Which biaxial strain in the (010) plane gives Ni3Sn2Bi2 (C2/m) the wanted density

At which biaxial strain in the (010) plane does Ni3Sn2Bi2 (C2/m) have a density of 10.10 g/cm³, within 0.02 g/cm³? The calculations below, done with PET-OMat-S in UPET 0.3.1, answer this. Runs are possible only at -3, -2, -1 and 0 %.

At 0 %, the first run gives 10.00 g/cm³.

The value so far is too low. Since stretching a crystal usually lowers its density, the next run was −1 %, which gave 10.10 g/cm³.

This lies within the tolerance of the target, which ends the search.